Finding the share of Sr replaced by Ba that gives Sr2ZnS3 (Pnma) a chosen lattice parameter a

The question is which share of Sr replaced by Ba brings the lattice parameter a of Sr2ZnS3 (Pnma) to 8.4148 Å, within 0.0200 Å. Calculations with PET-MAD-S 1.6+D3(BJ) in UPET 0.3.1 answer it. The set of possible settings is limited to 0, 12.5, 62.5, 87.5 and 100 %.

Starting at 12.5 % yields 8.4567 Å. The value exceeds the target. One run cannot show which way to go. A second run at 0 % gives 8.4139 Å. The result lies within the tolerance. No further runs are needed. By interpolation, the setting for exactly 8.4148 Å is about 0.3 %.